Finding the biaxial strain in the (0001) plane that gives Si9Ge (R3m) the wanted mean nearest-neighbour distance

For Si9Ge (R3m), we search for the biaxial strain in the (0001) plane that gives a mean nearest-neighbour distance of 2.3482 Å, within 0.0030 Å. Each run uses SevenNet-0 in SevenNet. The workflow accepts only -3, -1.5, 0, +1.5 and +3 % as settings, so the answer has to come from this list.

The first run, at 0 %, gives 2.3685 Å.

With the value too high, we turn to -3 %, because stretching a crystal usually moves its atoms apart. This run gives 2.3406 Å.

A straight line through the last two runs reaches the target at about -2.2 %. The nearest available setting is -1.5 %, which gives 2.3562 Å.

We find no setting that hits 2.3482 Å. The results for -3 % and -1.5 % sit on either side of it, both outside the tolerance. Of the two, -3 % is closer, with 2.3406 Å. A straight line through both results crosses 2.3482 Å near -2.3 %.